# Searching films that contain selenium for a target electron affinity

Which of 13 films that contain selenium has an electron affinity of 3.93 eV, within 0.09 eV? We calculate the electron affinity one candidate at a time with HSE06@PBE in GPAW. Prior to these calculations, each structure was relaxed using r2SCAN.

Earlier calculations give the band gap of each candidate, listed below.

| candidate | crystal structure | film | band gap (eV) |
|---|---|---|---|
| MgHgTeSe(11-20) | R3m | 6.7 Å | 2.15 |
| BeSe(110) | zinc blende | 3.7 Å | 4.47 |
| Cd3Te2Se(010) | Imm2 | 20.2 Å | 1.53 |
| Ge2TeSe(010) | Cm | 6.1 Å | 1.19 |
| Pb2SeS(110) | P4/mmm | 9.0 Å | 1.25 |
| Pb4TeSe2S(001) | C2/m | 21.3 Å | 1.03 |
| Zn3TeSeS(100) | Imm2 | 8.1 Å | 2.43 |
| BaSe(110) | rock salt | 6.9 Å | 1.90 |
| Sr2SeS(110) | P4/mmm | 15.5 Å | 3.39 |
| HfSe2(001) | P2_1/c | 13.2 Å | 1.81 |
| PtSnSe(001) | P2_13 | 12.7 Å | 0.88 |
| Zn2CdSeS2(100) | I-4m2 | 7.9 Å | 2.81 |
| Cd2SeS(100) | Pmn2_1 | 6.4 Å | 2.43 |

Guiding the search is a trend seen earlier in films that contain selenium, whose members with a larger band gap mostly show a smaller electron affinity.

For BeSe(110), the first candidate, the result is 2.46 eV. The value lies below the target. Next is Zn2CdSeS2(100), whose band gap of 2.81 eV is smaller, and it gives 3.72 eV. Since the result falls short, the next pick has a smaller band gap: Zn3TeSeS(100) at 2.43 eV, yielding 3.43 eV. The result of Zn3TeSeS(100) moved away from the target, against the rule of thumb, so band gap is not all that counts. The search continues. Since the result falls short, the next pick has a smaller band gap: HfSe2(001) at 1.81 eV, yielding 3.98 eV. This crystal is the one sought, so the search ends after four runs.